The question is which of 10 crystals of space group Amm2 reaches a Debye temperature of 146.19 K, within 20.00 K. Candidates are calculated one after another using PET-OMAD-S in UPET 0.3.1.

Known mean atomic mass of each candidate:

<table>
<tr><th>candidate</th><th>mean atomic mass (u)</th></tr>
<tr><td>NbWO5</td><td>50.96</td></tr>
<tr><td>Cs5KS6</td><td>74.67</td></tr>
<tr><td>HfTiSi4</td><td>56.45</td></tr>
<tr><td>La2Al4Cu3Ag3</td><td>75.00</td></tr>
<tr><td>Zr2HfTiSi8</td><td>52.79</td></tr>
<tr><td>CdCu2SnTeSe3</td><td>90.34</td></tr>
<tr><td>V3B2C</td><td>31.08</td></tr>
<tr><td>VW2CN2</td><td>76.44</td></tr>
<tr><td>Al4AsP3</td><td>34.47</td></tr>
<tr><td>La2Hg3Pt3</td><td>183.10</td></tr>
</table>

Among crystals of space group Amm2, a higher mean atomic mass has mostly gone with a lower Debye temperature in earlier results, so that guides which candidate to try. The first candidate is Zr2HfTiSi8. Its Debye temperature comes out as 536.41 K. The value lies above the target. A higher mean atomic mass is called for, and CdCu2SnTeSe3, at 90.34 u, gives 202.87 K. Since the value is too high, La2Hg3Pt3 is tried next for its higher mean atomic mass of 183.10 u. It gives 160.88 K. This is the crystal sought, and the search ends.